The question is which of 11 crystals of space group R3 that contain oxygen reaches an elastic constant C11 of 157.0 GPa, give or take 7.0 GPa. Each candidate gets its own MACE-MPA-0 calculation in MACE. The table below collects the volume per atom of the candidates, as found in earlier calculations.

```
candidate	volume per atom (Å³)
La2LuAlO6	14.03
MgCdSn2O6	12.51
Li2VOsO6	10.00
HfZn2SnO6	11.91
Y2GaTlO6	13.57
Pt3PO4F3	17.32
La5AlO9	16.03
Al3BiO6	10.32
LaLuSc2O6	14.62
MgHfZnSiO6	10.31
ZnCuGe2O6	9.96
```

Here's a helpful pattern: among crystals of space group R3 that contain oxygen, the volume per atom and the elastic constant C11 tend to move in opposite directions. A larger volume per atom mostly means a lower elastic constant C11.

First up is Pt3PO4F3: 34.1 GPa.

This is too low. A crystal with a smaller volume per atom is next. This is Y2GaTlO6, with a volume per atom of 13.57 Å³. It gives 231.0 GPa.

A straight line through the last two results puts the target at a volume per atom of about 14.98 Å³. The closest remaining candidate is LaLuSc2O6, at 14.62 Å³, and it gives 243.6 GPa.

So LaLuSc2O6 took us further from the target, even though volume per atom said otherwise. Volume per atom is only a rough guide, and the search continues. Since the result is above the target, we pick La5AlO9 with its larger volume per atom of 16.03 Å³. That gives 153.6 GPa.

This crystal fits, and the search ends after four runs.